## Tuning the lattice parameter b of WSnSe4 (P2/m) by pressure

Calculations with optB88-vdW in SIESTA 5.4.2 are used to find the pressure at which WSnSe4 (P2/m) attains a lattice parameter b of 3.595 Å, to within 0.003 Å. Runs can be carried out at 0, 1, 2 and 3 GPa, and at no other setting.

The search begins at 0 GPa, where the result is 3.655 Å. It is known that pressure usually shortens the lattice parameters. As the result so far is too high, the search moves to 2 GPa, where the value is 3.615 Å. By a linear estimate through the last two points, the target lies at about 3.0 GPa. The next run therefore uses 3 GPa and gives 3.597 Å. This satisfies the tolerance, which concludes the search.